We search 12 crystals that contain oxygen for a crystal whose minimum direct gap is 5.969 eV to within 0.100 eV. Each candidate is calculated separately with evGW@r2SCAN, using VASP. The crystal structures used here had been relaxed beforehand with HSE06. We already have the mean atomic mass for each crystal, as follows.

```
candidate  structure  mean atomic mass (u)
LaAlAu2O4       C2/m                  78.0
Li8SnPbO8       Amm2                  28.3
ScTiO3        Pmn2_1                  28.2
Sr3CdO4        Pm-3m                  54.9
CuScO2          R-3m                  35.1
LaAlCu2O4       C2/m                  44.6
LiNbO3           R3c                  29.6
SrCu2O2     I4_1/amd                  49.3
YScO3         Pmn2_1                  36.4
Cd4SiSnO8       P2/m                  51.7
NaScO2          R-3m                  25.0
Al2O3           R-3c                  20.4
```

The choice is guided by earlier results for crystals that contain oxygen, in which a higher mean atomic mass mostly goes with a smaller minimum direct gap.

1. We start with SrCu2O2, which gives 3.272 eV.
2. This is too low, so we move to a crystal with a lower mean atomic mass: LiNbO3, with 29.6 u. It gives 6.025 eV.

That is within the tolerance, so the search ends with this crystal.